Goal: a density of 7.23 g/cm³ for Ba2HfTiO6 (P4/mmm), within 0.02 g/cm³, by choice of biaxial strain in the (001) plane. The runs are done with HISS in the unnamed code. Only the settings -1.5, -0.75, 0, +0.75 and +1.5 % are available for runs.

Starting at 0 % gives 7.36 g/cm³. It is known that stretching a crystal usually lowers its density. The value so far is too high, so the next run uses +1.5 %, with a result of 7.20 g/cm³. Since the runs at 0 % and +1.5 % bracket the target, we try +0.75 % in between and get 7.28 g/cm³. Between the neighbouring settings +0.75 % and +1.5 % the result passes the target of 7.23 g/cm³, yet neither falls within the tolerance. The closer one is +1.5 %, at 7.20 g/cm³. By linear interpolation the target would be reached at about +1.22 %.